The maximum zone-centre phonon frequency without LO shift of 14 crystals of space group P4/mmm is not yet known. One with 754.8 cm⁻¹, within 20.0 cm⁻¹, is wanted. They are calculated one at a time with SevenNet-0 in SevenNet 0.13.0. The mean atomic mass of each candidate is listed below. These values are already known.

| candidate | mean atomic mass (u) |
|---|---|
| NbAlPb2O6 | 63.0 |
| Ba3Hf2TaO9 | 72.9 |
| ZrNbV2N4 | 42.8 |
| BaSrPb2O6 | 73.5 |
| ScAl2GaSb4 | 82.0 |
| Al2NiRh | 53.9 |
| MoTeO6 | 39.9 |
| LaAl2BiO6 | 49.8 |
| NbPb2BiO6 | 81.2 |
| Ba4ZrHfPb2O12 | 71.3 |
| HfTiGe2O6 | 46.8 |
| K2TaNbS6 | 54.4 |
| ScAlGa2O6 | 30.7 |
| Ca2ZrRuO6 | 36.8 |

In crystals of space group P4/mmm, mean atomic mass and maximum zone-centre phonon frequency without LO shift mostly move in opposite directions, according to earlier results. So a higher mean atomic mass points to a lower maximum zone-centre phonon frequency without LO shift. This guides the choice. Al2NiRh goes first and gives 372.4 cm⁻¹. Since this falls short of the target, the search moves to a lower mean atomic mass. ScAlGa2O6 has 30.7 u and gives 757.9 cm⁻¹. This crystal matches the target. The search ends after two runs.